Search over pressure for a specified electronic permittivity of ZrNCl (R-3m)

Using PBE+D3(BJ) in VASP, runs on ZrNCl (R-3m) are made at several values of pressure until the electronic permittivity comes to 5.92, within 0.02. It should be recorded that runs were possible at 0, 1.5, 3 and 4.5 GPa and at no other settings.

The series began at 0 GPa, with a result of 5.61. Since the first run already sat at the end of the range and fell short of the target, the only settings left to test are on the opposite side. Setting 3 GPa was taken next and gave 5.92. The target is thus met within the tolerance, and the search concludes.